## Finding the pressure that gives Ga3InSe3S (P3m1) a chosen lattice parameter c

This search uses MACE-MPA-0+D3(BJ) in MACE to find the pressure at which Ga3InSe3S (P3m1) reaches a lattice parameter c of 14.98 Å within 0.03 Å. The available settings are 0, 1.5, 3, 4.5 and 6 GPa. Any answer therefore has to be one of these values.

At 0 GPa, the starting point, the calculation yields 16.26 Å.

The result so far is too high. Since pressure usually shortens the lattice parameters, the next setting should lie on the side that corrects this, so we ran 1.5 GPa, which gave 15.69 Å.

A linear estimate from the last two runs puts the target at roughly 3.4 GPa. The nearest setting available is 3 GPa, and the run there yields 15.26 Å.

From a linear estimate based on the last two runs, about 4.0 GPa should reach the target. The closest setting available is 4.5 GPa, giving 15.04 Å.

The last step went the right way, but not far enough, so we go further, to 6 GPa. This gives 14.89 Å.

No available setting gives a result within the tolerance. The neighbouring settings 4.5 GPa and 6 GPa bracket the target of 14.98 Å, yet both miss it. Of the two, 4.5 GPa comes closest, at 15.04 Å. Interpolating linearly between them, we would expect the target near 5.1 GPa.